### Search of crystals of three elements for a given mean nearest-neighbour distance

Search across 11 crystals of three elements. Target mean nearest-neighbour distance: 2.6711 Å ± 0.0500 Å. Each candidate is run with r2SCAN+D3(BJ) in the unnamed code.

Known mean atomic mass for each candidate:

| candidate | mean atomic mass (u) |
|---|---|
| Te3C4N5 (P-1) | 41.74 |
| BiSbSe3 (C2/m) | 113.53 |
| CuC2N3 (Cmcm) | 21.60 |
| CdHgCl4 (C2/m) | 75.80 |
| BaSnF4 (P4/nmm) | 55.34 |
| NbV2C3 (P-3m1) | 38.47 |
| LiMgBi (half-Heusler) | 80.08 |
| Ga2SeS (Cm) | 62.62 |
| In7As6P (R3) | 91.73 |
| MgSn5O6 (Pmm2) | 59.49 |
| SiGe3S8 (I-42m) | 41.87 |

Earlier results for crystals of three elements show that a higher mean atomic mass mostly comes with a larger mean nearest-neighbour distance. This guides the choice of candidate.

First candidate: CuC2N3. Mean nearest-neighbour distance: 1.2893 Å. The result is below target, so In7As6P, with a higher mean atomic mass of 91.73 u, is next. It gives 2.6028 Å. Result too low. Next candidate BiSbSe3, mean atomic mass 113.53 u, higher than before. Result 2.6804 Å. The result is close enough to 2.6711 Å, so this crystal is the one. Search finished.